## Tuning the minimum direct gap of Al3Ga2InN6 (Cm) by biaxial strain in the (010) plane

I ask at which biaxial strain in the (010) plane the minimum direct gap of Al3Ga2InN6 (Cm) reaches 1.89 eV, within 0.04 eV, and answer it with PBE+D3 calculations in CP2K. The structures used here had been relaxed beforehand with PBE, not with the method of the calculations themselves. Calculations can be done at -2.4, -1.2, 0, +1.2 and +2.4 % and at no other settings.

At 0 % the result is 2.02 eV.

Too high. To find the direction I need a second point, and at +2.4 % I obtain 1.61 eV.

A straight line through the last two runs reaches the target at about +0.8 %. The nearest setting available is +1.2 %, which gives 1.82 eV.

I end the search without a match. Between 0 % and +1.2 %, two neighbouring settings, the result passes 1.89 eV, yet both fall outside the tolerance. Of the two, +1.2 % comes closest with 1.82 eV. Interpolating linearly, I place the target at about +0.8 %.